# Setting the lattice parameter a of Si2GeO6 (C222) by varying the pressure

We determine the pressure at which Si2GeO6 (C222) has a lattice parameter a of 5.0189 Å. The tolerance is 0.0070 Å. Calculations use SevenNet-0 as implemented in SevenNet. Calculations are available only at 0, 3, 6 and 12 GPa.

We start at 0 GPa. This gives 5.1643 Å.

The result to date is too high. The next step follows from the fact that pressure usually shortens the lattice parameters. Setting 6 GPa gives 5.0892 Å.

The last two runs define a straight line. This line meets the target at about 11.6 GPa. We use 12 GPa, the nearest available setting, and obtain 5.0206 Å.

With this result inside the tolerance, the search stops.

The full sequence of runs is summarized below.

```
pressure (GPa)   a (Å)
0               5.1643
6               5.0892
12              5.0206
```